# Finding the pressure that gives ScHO2 (Cmc2_1) a desired lattice parameter a

Suppose we need the lattice parameter a of ScHO2 (Cmc2_1) to be 3.198 Å, within 0.003 Å. Calculations with rev-vdW-DF2 in Quantum ESPRESSO 7.5 tell us which pressure achieves this. Calculations are available only at the following settings: 0, 2, 4 and 6 GPa.

Starting at 0 GPa, the result is 3.249 Å. With the result too high, we can rely on a simple physical fact: pressure usually shortens the lattice parameters. The setting that this suggests next is 2 GPa, and it gives 3.231 Å.

The last two runs, joined by a straight line, suggest about 5.7 GPa. We therefore try 6 GPa, the nearest available setting, which gives 3.198 Å. The result lies within the tolerance of the target value, so no further runs are needed.